The target is a density of 16.291 g/cm³ for WN (WC type), with a tolerance of 0.010 g/cm³. The setting varied is the strain along [11-20] under uniaxial stress. Each run uses PBEsol in VASP. Only the settings -1.5, -0.75, 0, +0.75 and +1.5 % were available for the runs.

At -0.75 %, the calculation yields 16.416 g/cm³. The result so far is too high. It is known that stretching a crystal usually lowers its density. The next run therefore uses 0 %. It gives 16.355 g/cm³. Fitting a straight line to the last two runs points to about +0.79 %. We take +0.75 % as the nearest option. The result is 16.294 g/cm³. The result falls within the tolerance. In total, the search took three runs.